The runs below search 11 crystals that contain boron for one whose minimum direct gap is 1.1 eV, allowing 0.1 eV either way. Each run covers one candidate and uses LDA in GPAW 26.7.0. The following table shows the mean atomic mass of all candidates, known in advance.

\begin{tabular}{lrr}
\hline
candidate & structure & mean atomic mass (u) \\
\hline
GaB3AsN3 & Cm & 27 \\
BS & R-3m & 21 \\
Al3BSb4 & P-4m2 & 72 \\
Al3InB2N6 & P3m1 & 25 \\
GaBN2 & P3m1 & 27 \\
InBN2 & P3m1 & 38 \\
AlBN2 & P3m1 & 16 \\
Al3GaB2N6 & P3m1 & 21 \\
GaCu2BS4 & I-42m & 42 \\
Al2BAs3 & Imm2 & 48 \\
B4SbAsP2 & Pmm2 & 38 \\
\hline
\end{tabular}

Among crystals that contain boron, earlier results suggest that the minimum direct gap mostly falls as the mean atomic mass rises. The search uses this to choose the next candidate.

The first candidate is GaCu2BS4, and its minimum direct gap comes out as 0.7 eV. Too low, so the next choice is B4SbAsP2, whose mean atomic mass is lower (38 u). The result is 0.8 eV. The last result is too low, so a crystal with a lower mean atomic mass is next: GaB3AsN3, whose mean atomic mass is 27 u. It gives 0.3 eV. Against the rule of thumb, the result moved away from the target with GaB3AsN3. The mean atomic mass does not account for everything, so the search goes on. To bring the result up, the search picks a crystal with a lower mean atomic mass: Al3GaB2N6 (21 u). It gives 3.6 eV. The last result is too high, so a crystal with a higher mean atomic mass is next: Al3InB2N6, whose mean atomic mass is 25 u. It gives 1.1 eV. This is the crystal that was looked for, found after five runs.